Searching crystals that contain aluminium for a wanted longitudinal speed of sound

Among 8 crystals that contain aluminium, we looked for one with a longitudinal speed of sound of 7.248 km/s, within 0.100 km/s. The longitudinal speed of sound was calculated with PBEsol in VASP 6.6.1, candidate by candidate. Each candidate had a volume per atom from previous calculations. These values are listed below.

| candidate | structure | volume per atom (Å³) |
|---|---|---|
| Ta2AlCu | P4/mmm | 15.47 |
| Al2InSbP2 | Cm | 24.62 |
| ScAlO3 | R3c | 9.75 |
| Ta2AlB6 | R-3m | 8.86 |
| ScAl2GaN4 | Cm | 11.61 |
| Zn2AlAuTe4 | I-42m | 28.71 |
| Al2GaSbAs2 | I-4m2 | 24.91 |
| Al2CoNi | P4/mmm | 11.53 |

Earlier results for crystals that contain aluminium showed a pattern. Those with a larger volume per atom mostly had a lower longitudinal speed of sound. This guided the choice.

The search began with Al2InSbP2, which gave 5.370 km/s. This was too low. We picked Ta2AlCu, with a smaller volume per atom of 15.47 Å³. The result was 4.744 km/s. Against the rule of thumb, Ta2AlCu took us further from the target. Clearly volume per atom was not the only factor. The search continued. Since the value is too low, Ta2AlB6 is taken next for its smaller volume per atom of 8.86 Å³. The result is 7.290 km/s. This crystal met the target of 7.248 km/s. The search ended.